The question is at which strain along [010] under uniaxial stress the volume per atom of LuTaO4 (P2/c) reaches 11.86 Å³, within 0.01 Å³. Calculations with PBEsol in VASP answer it. Runs are possible only at the following settings: 0, +0.5, +1 and +1.5 %.

The search starts at 0 %. The result is 11.80 Å³. The current value is too low. It is known that stretching a crystal usually gives it more volume. The next setting is chosen on that basis. The run uses +0.5 %. It gives 11.83 Å³.

A linear estimate from the last two runs gives about +1.00 %. The closest setting available is +1 %. The run there gives 11.87 Å³. This matches the target of 11.86 Å³ closely enough. The search ends.